**Worked exercise: searching crystals that contain platinum for a given Debye temperature**

We are given 10 crystals that contain platinum. We look for one whose Debye temperature equals 212 K to within 8 K. Each candidate is calculated separately with SevenNet-0 in SevenNet 0.13.0. Each candidate's mean atomic mass is given below. These values are known before the search begins.

| candidate | mean atomic mass (u) |
|---|---|
| ZrAu7Pt (Imm2) | 185.0 |
| CoPt3Si3Ge (Pm) | 100.1 |
| Fe2PdPt (Cmmm) | 103.3 |
| Co2NiPt3 (C2/m) | 127.0 |
| CoPdPt6Si8 (Pm) | 97.5 |
| NiPtIrRu (Pmmm) | 136.8 |
| NiPt3Si4 (P2_1/m) | 94.5 |
| FeCoPtRh (Pmmm) | 103.2 |
| CoNi2Pt (Pmmm) | 92.8 |
| FeHgPt2 (P4/mmm) | 161.6 |

For crystals that contain platinum, earlier results link the mean atomic mass to the Debye temperature. A higher mean atomic mass mostly comes with a lower Debye temperature. The search follows this trend.

Step 1: calculate CoNi2Pt. The result is 342 K. This is too high. So we choose a crystal with a higher mean atomic mass: FeHgPt2, with 161.6 u. It gives 121 K. We draw a straight line through the last two results. It reaches the target near a mean atomic mass of 133.3 u. The closest candidate left is NiPtIrRu (136.8 u), which gives 293 K. The results so far, together with the rule that guided the search, place the wanted crystal at a mean atomic mass between 136.8 u and 161.6 u. None of the untried candidates has a mean atomic mass in that range. The closest result was that of NiPtIrRu, at 293 K. The search therefore ends here without a match.